The question is which of 12 crystals of two elements has a density of 7.5 g/cm³, within 0.2 g/cm³. We calculate the density with PBE in VASP, one candidate at a time. What we already know for every candidate is the mean atomic mass, listed here.

```
candidate          mean atomic mass (u)
BiS7 (P4/mmm)                      54.2
ZnSe3 (I4/mmm)                     75.6
NaF (zinc blende)                  21.0
SnCl (R-3m)                        77.1
GaP (C222)                         50.3
CoH (rock salt)                    30.0
Al6W (Fmm2)                        49.4
Ga2S (P4/mmm)                      57.2
Si2P3 (I4/mmm)                     29.8
Si5Cl (P6/mmm)                     29.3
Mg3O2 (P4/mmm)                     21.0
YMo3 (P6_3/mmc)                    94.2
```

For crystals of two elements, the mean atomic mass and the density have mostly risen together in earlier results: a higher mean atomic mass, a higher density. That tells us where to look next.

Let's begin with Si2P3. Its density is 2.2 g/cm³. We're under the target, so the next candidate should have a higher mean atomic mass. YMo3 has 94.2 u, and it comes out at 7.6 g/cm³. This result falls within the tolerance, which makes this crystal the one being looked for.